## Setting the volume per atom of CuCrO2 (R-3m) by pressure

At which pressure does the volume per atom of CuCrO2 (R-3m) reach 9.92 Å³, within 0.09 Å³? Calculations with PBE in the unnamed code answer this question. Runs are restricted to -2, -1, 0, 0.9, 2.1, 4.5, 9, 15, 22.5 and 30 GPa, and no intermediate settings can be computed.

With the first setting, 2.1 GPa, the value is 11.06 Å³.

It is known that pressure lowers the volume per atom. As the current value is too high, the next setting is 30 GPa, and it gives 9.65 Å³.

A straight line through the last two runs reaches the target at about 24.66 GPa. The nearest available setting is 22.5 GPa, which gives 9.95 Å³.

This lies within the tolerance, and the search ends here.